### Locating the pressure at which CdSnSbP (R3m) reaches a set volume per atom

Find the pressure for which the volume per atom of CdSnSbP (R3m) is 27.92 Å³, to within 0.10 Å³. The volume per atom comes from PBEsol calculations in VASP. The available settings are 0, 2, 4 and 6 GPa. There are no runs at any other setting.

Starting point: 0 GPa, which gives 29.92 Å³.
The value so far is too high. Since pressure lowers the volume per atom, the next setting to try is 2 GPa, on the side that this points to. It gives 28.82 Å³.
Draw a straight line through the last two points: it hits the target near 3.6 GPa. We take 4 GPa, the closest setting, and get 27.91 Å³.
That is close enough to 27.92 Å³, within the tolerance, so the search ends after three runs.

The table lists every run described above, in the order in which they were made.

| pressure (GPa) | volume per atom (Å³) |
|---|---|
| 0 | 29.92 |
| 2 | 28.82 |
| 4 | 27.91 |